Runs with PET-OMat-S in UPET search for the biaxial strain in the (001) plane that brings the density of NiCu (P4/mmm) to 9.112 g/cm³, within 0.008 g/cm³. At -2.4, -1.6, -0.8 and 0 % a run is possible, and at no other setting.

At 0 %, the first result is 9.072 g/cm³. So far the result is too low, and stretching a crystal usually lowers its density. That points to -0.8 %, which gives 9.117 g/cm³. That is within the tolerance of the target, so the search ends.